### The biaxial strain in the (001) plane at which GaHO2 (Pmn2_1) reaches a target minimum direct gap

For GaHO2 (Pmn2_1), we search for the biaxial strain in the (001) plane that gives a minimum direct gap of 5.698 eV within 0.030 eV. The calculations use mBJ in VASP 6.6.1. For the structures, we rely on a prior relaxation with r2SCAN. Only the settings -1, 0, +1 and +2 % are open to calculation.

The search begins at +2 %, where the result is 5.107 eV.

A first result below the target at the outermost setting leaves only one direction open. The search therefore turns to +1 % and finds 5.296 eV.

From a linear estimate through the last two runs, the target lies at about -1.1 %. The closest setting we can use is -1 %, which gives 5.683 eV.

The result meets the target within the tolerance, and the search stops after three runs.